I searched for the biaxial strain in the (11-20) plane at which the calculated in-plane stress of TaNbCN (P3m1) equals 8.26 GPa within 0.60 GPa. All runs used PBEsol in VASP. Only a fixed set of settings could be run, namely -2.4, -1.2, +1.2 and +2.4 %.

The starting point was −1.2 %, where the value came out as −2.14 GPa.

The last result was too low, and because more stretching needs more tensile stress, the following run used +2.4 %. It returned 7.84 GPa.

With this value inside the tolerance, I ended the search, having made two runs.